The volume per atom of KSc3VP4 (P-43m) is to be brought to 26.75 Å³, within 0.05 Å³, by a suitable choice of biaxial strain in the (001) plane. The calculations use PBEsol in SIESTA 5.4.2. For this question the available settings are -2.4, -1.2, 0, +1.2 and +2.4 %. No other values can be computed.

The first run, at −1.2 %, gives 26.23 Å³. It is known that stretching a crystal usually gives it more volume. As the value obtained so far is too low, the search moves to 0 %, and the result there is 26.51 Å³. A straight line through the last two runs reaches the target at about +1.0 %. The nearest available setting is +1.2 %, which gives 26.74 Å³. This is close enough to the target to fall within the tolerance, and the search finishes with three runs.